Pb5Te4S (I4/mmm): adjusting biaxial strain in the (001) plane to reach a chosen in-plane stress

Using PET-OMat-S in UPET, we look for the biaxial strain in the (001) plane at which the in-plane stress of Pb5Te4S (I4/mmm) comes to 1.472 GPa, with a tolerance of 0.200 GPa. Our runs are limited to the settings -1.5, -0.75, +0.75 and +1.5 %.

The search starts at −0.75 %, where the result is −0.814 GPa. The current value is too low, and more stretching needs more tensile stress. The next setting is therefore +0.75 %. It returns 0.725 GPa. Drawing a straight line through the last two results, we place the target at about +1.48 %. At +1.5 %, the nearest setting we can use, the result is 1.372 GPa. Since the value is within the tolerance, the search ends.